**Search over strain along [001] under uniaxial stress for a target isotopically pure lattice thermal conductivity at 300 K in AlB2AsP2 (I-4m2)**

Using Quantum ESPRESSO with PBEsol, we look for the strain along [001] under uniaxial stress at which the isotopically pure lattice thermal conductivity at 300 K of AlB2AsP2 (I-4m2) comes to 111.3 W/(m K), to within 0.2 W/(m K). Sampling is restricted to 0, +0.5, +1 and +1.5 %, with nothing in between.

A first calculation at 0 % returns 115.6 W/(m K). Too high: that was the outcome of the first run, made at the end of the available range. With the search now confined to one side, +0.5 % is tried next and gives 114.3 W/(m K). A straight line through the last two runs reaches the target at about +1.65 %. The nearest available setting, +1.5 %, gives 111.3 W/(m K). This falls within the tolerance, so the search for 111.3 W/(m K) ends with three runs.